Our task is to find, among 11 crystals that contain rhenium, a crystal with a formation energy of −0.7366 eV/atom, within 0.0300 eV/atom. Each candidate gets its own r2SCAN+rVV10 calculation in VASP.

Earlier calculations tell us the mean nearest-neighbour distance of all the candidates. Let us write them down.

| candidate | structure | mean nearest-neighbour distance (Å) |
|---|---|---|
| ReW2MoSe8 | Pmm2 | 2.520 |
| ReMo3Se8 | Pmm2 | 2.518 |
| ReTeS | P6_3mc | 2.498 |
| ReMoS4 | Pm | 2.385 |
| ReTeS | R3m | 2.498 |
| ReSnS4 | P-6m2 | 2.490 |
| ReMo3Te4Se4 | Pm | 2.592 |
| ReW2MoS8 | Pmm2 | 2.396 |
| CrReO6 | P4mm | 1.738 |
| ReWTe3S | P3m1 | 2.612 |
| AgRe | CsCl type | 2.715 |

If we look at earlier results for crystals that contain rhenium, a larger mean nearest-neighbour distance mostly comes with a higher formation energy. We choose the next candidate with that in mind.

The first candidate is ReTeS (R3m), which gives −0.0763 eV/atom. Too high. We move to a smaller mean nearest-neighbour distance and take ReMoS4, whose mean nearest-neighbour distance is 2.385 Å. It gives −0.7361 eV/atom. Here we find it: this is the crystal we are after.